Which of 12 crystals that contain indium has a maximum zone-centre phonon frequency without LO shift of 208 cm⁻¹, within 20 cm⁻¹? I calculated the maximum zone-centre phonon frequency without LO shift with PET-OMat-S in UPET, one candidate at a time. The table below lists the volume per atom of each candidate, taken from earlier calculations.

\begin{tabular}{lrr}
\hline
candidate & structure & volume per atom (Å³) \\
\hline
AlIn4P5 & R3m & 25.2 \\
YInN2 & Cmmm & 13.9 \\
In3Ag2 & P-3m1 & 24.0 \\
In2AuSb2 & C2/c & 25.8 \\
In3Pd3Sn2 & R3m & 22.4 \\
GaIn3Sb2As2 & R3m & 31.5 \\
Al2In3BN6 & P31m & 12.3 \\
In4SbAsP2 & Cm & 29.6 \\
Ga3InSbP3 & Pmm2 & 24.1 \\
BaIn & CsCl type & 39.2 \\
CrInCuRu & P4mm & 15.4 \\
Sc2AlInN4 & R-3m & 11.1 \\
\hline
\end{tabular}

I relied on a trend seen in earlier results for crystals that contain indium: where the volume per atom is larger, the maximum zone-centre phonon frequency without LO shift mostly falls.

For the first candidate, Sc2AlInN4, the maximum zone-centre phonon frequency without LO shift is 652 cm⁻¹. Since the result is too high, the next candidate has a larger volume per atom. I chose In2AuSb2 (25.8 Å³), which gives 123 cm⁻¹. A straight line through the last two results puts the target at a volume per atom of about 23.4 Å³. Of the remaining candidates, In3Ag2 comes closest (24.0 Å³), and it gives 145 cm⁻¹. Too low, so I looked for a smaller volume per atom and took In3Pd3Sn2 (22.4 Å³). The result is 162 cm⁻¹. The result lies below the target, so the next candidate was CrInCuRu, with a smaller volume per atom of 15.4 Å³. Its result is 215 cm⁻¹. This crystal is the one I was looking for.